**Search over shear strain ε_xz for a prescribed energy above the undeformed crystal of ZrB2 (P6/mmm)**

The aim here is to find the shear strain ε_xz for which ZrB2 (P6/mmm) has an energy above the undeformed crystal of 2.8 meV/atom, to within 0.6 meV/atom. Calculations were carried out with the unnamed plane-wave code at the PBE level. Runs are available at +0.29, +0.57, +0.86, +1.14, +1.43, +1.71 and +2 % and at no other settings.

We began at +0.29 %, which yields 0.3 meV/atom. Given that the energy rises as the crystal is deformed further, and that the value found so far is too low, the search continues at +0.57 %. The result there is 1.0 meV/atom.

As the value moved towards the target without reaching it, we went on to +0.86 %, where the result is 2.4 meV/atom. As this falls within the tolerance, the search stops, having taken three runs in total.